For NbMo (Cmm2), we vary the biaxial strain in the (001) plane until the volume per atom matches 16.27 Å³ within 0.01 Å³. All runs use PET-OMAD-S in UPET 0.3.1. The available settings are limited to -1.5, -1, -0.5 and 0 %.

We start at 0 % and obtain 16.35 Å³. So far the result is too high. From physics, stretching a crystal usually gives it more volume. This points to -0.5 %, and the run gives 16.28 Å³. The result meets the target of 16.27 Å³ within the tolerance, so the search stops after two runs.